Search for a target band gap among crystals of four elements

The question was which of 13 crystals of four elements had a band gap of 2.3 eV, within 0.2 eV. I calculated the band gap for one candidate at a time with HSE06@PBE in GPAW. Before these runs, the structures had already been relaxed with r2SCAN.

The mean atomic mass of each candidate was already known and is listed below.

```
candidate	structure	mean atomic mass (u)
Cd10Te8SeS	Pm	112.80
Zn6WMoN8	Pm	49.01
Zn2SnTe2Se	Cm	97.27
BaMgSn2O6	P4/mmm	49.50
LaAl2BiO6	P-3m1	49.78
Cd5HgSe3S3	P3m1	91.31
MgCdHgTe3	C222	120.02
Cs2TeI3Cl3	Fmm2	97.83
LaB2ClO4	P-1	32.50
CsCdBr2Cl	P4/mmm	88.12
Al3AsPN	Imm2	33.47
NaHf2BiO6	Fm-3m	68.49
La3Al4BiO12	Im-3m	46.28
```

In earlier results for crystals of four elements, the band gap was mostly smaller when the mean atomic mass was higher, which I used to pick the next candidate.

I started with LaAl2BiO6, which gave 3.3 eV. Since the value was too high, I went for NaHf2BiO6, with a higher mean atomic mass of 68.49 u. It came out at 2.4 eV. That was within the tolerance of the target, so this crystal was the one I was looking for.